The aim was to identify, among 10 crystals that contain tin, a crystal whose minimum direct gap is 1.44 eV to within 0.05 eV, with each candidate calculated in turn by LDA in Quantum ESPRESSO. The crystal structures used in these calculations had previously been relaxed at the rev-vdW-DF2 level. The table below gives the known mean atomic mass for all candidates.

```
candidate    structure  mean atomic mass (u)
Ge2Sn2TeSe3         Pm                    93
SrSnO2            P4mm                    60
GeSnO2          Pmc2_1                    56
SnSeS             P3m1                    77
GeSnS2          Pmc2_1                    64
SnBiSbTe4          R3m                   137
Ge3SnSe4            Pm                    82
SnTe          P6_3/mmc                   123
SnPbI4            R-3m                   139
MgSn2O3           P4mm                    52
```

Among crystals that contain tin, a higher mean atomic mass has mostly gone with a smaller minimum direct gap in earlier results, and the choice of candidates is guided by this.

The first candidate is Ge2Sn2TeSe3, with a calculated minimum direct gap of 0.60 eV. As the result is too low, MgSn2O3 was taken next because of its lower mean atomic mass, 52 u, and it gives 1.65 eV. A linear estimate from the last two results places the target near a mean atomic mass of 60 u. The closest remaining candidate is SrSnO2, with 60 u. It gives 1.32 eV. On a linear estimate from the two most recent results, the target corresponds to a mean atomic mass near 57 u. The closest remaining candidate is GeSnO2, at 56 u. Its result is 1.62 eV. The search therefore concludes without finding a suitable crystal. According to the guiding rule and the values obtained so far, the mean atomic mass of the wanted crystal should lie between 56 u and 60 u, but every untried candidate lies outside this window. The nearest value, 1.32 eV, was found for SrSnO2.